Tuning the mean nearest-neighbour distance of LiYO2 (P2_1/c) by thickness of a film with (010) faces

The target is a mean nearest-neighbour distance of 1.968 Å for LiYO2 (P2_1/c), to within 0.001 Å. The setting varied is thickness of a film with (010) faces, and each run uses PBEsol in Quantum ESPRESSO. The data cover the settings 6.1, 9.1, 12.2 and 15.2 Å and no others.

The search begins at 12.2 Å, with a result of 1.963 Å.

Since one run cannot show the direction, a second is made at 15.2 Å after this low value. It returns 1.968 Å. The search is complete after two runs, since the result lies within the tolerance.